### Search among crystals that contain copper for a wanted longitudinal speed of sound

The question was which of 9 crystals that contain copper would give a longitudinal speed of sound of 5.11 km/s, with a tolerance of 0.10 km/s. Candidates were calculated one after the other with LDA in CP2K. The table below gives the mean atomic mass of every candidate, which was known beforehand.

| candidate | mean atomic mass (u) |
|---|---|
| Al3Cu (P4/mmm) | 36.12 |
| CuAgHgSnSe4 (I-4) | 100.83 |
| ZnCuAgGeS4 (I-4) | 54.71 |
| GaCuTeS (Cc) | 73.23 |
| In2CuBiSe2 (I-4m2) | 110.02 |
| LaNi2Cu3 (Cmmm) | 74.49 |
| ZnInCuSe3 (Cm) | 80.11 |
| CuAgHgSiTe4 (I-4) | 113.81 |
| Al3Cu (C2/m) | 36.12 |

Among crystals that contain copper, earlier results indicated that the longitudinal speed of sound was mostly lower where the mean atomic mass was higher. The search was guided by this.

The calculation for the first candidate, GaCuTeS, gave 4.63 km/s. That was too low, so a crystal with a lower mean atomic mass came next: ZnCuAgGeS4, whose mean atomic mass was 54.71 u. It gave 5.11 km/s. This crystal met the requirement, and no further candidates were checked.